We search among 11 crystals of space group C2/m for one with a formation energy of -1.939 eV/atom within 0.090 eV/atom, computing one candidate after the other with PBEsol in CP2K.

Earlier calculations supply the mean nearest-neighbour distance for all candidates. We list them in the table below.

| candidate | mean nearest-neighbour distance (Å) |
|---|---|
| Nb2S5 | 2.269 |
| LaLuO3 | 2.251 |
| BaW2Se6 | 2.553 |
| Ni3Sn2Sb2 | 2.604 |
| Zr2HfN3 | 2.238 |
| HfNbIr2O8 | 2.001 |
| TiSn3Te2Se2S4 | 2.605 |
| Pb6Te3Se2S | 3.098 |
| Ba2Cu2O3 | 2.006 |
| In2BiSbTe4 | 3.158 |
| ZrGeO4 | 1.860 |

For crystals of space group C2/m, earlier results link a larger mean nearest-neighbour distance mostly to a higher formation energy. We pick candidates with this in mind. The first candidate is In2BiSbTe4, and its formation energy comes out as -0.215 eV/atom. The value lies above the target, so the next candidate has a smaller mean nearest-neighbour distance: BaW2Se6 at 2.553 Å, giving -0.570 eV/atom. We need a smaller mean nearest-neighbour distance and take Ba2Cu2O3, with 2.006 Å. It returns -1.656 eV/atom. A linear estimate from the last two results suggests a mean nearest-neighbour distance of roughly 1.863 Å. The closest remaining candidate is ZrGeO4 (1.860 Å), which yields -2.463 eV/atom. A straight line through the last two results places the target at a mean nearest-neighbour distance of about 1.955 Å. Among the remaining candidates, HfNbIr2O8 comes nearest, with 2.001 Å, and gives -1.990 eV/atom. The result satisfies the target -1.939 eV/atom, so the search ends here. It takes five runs.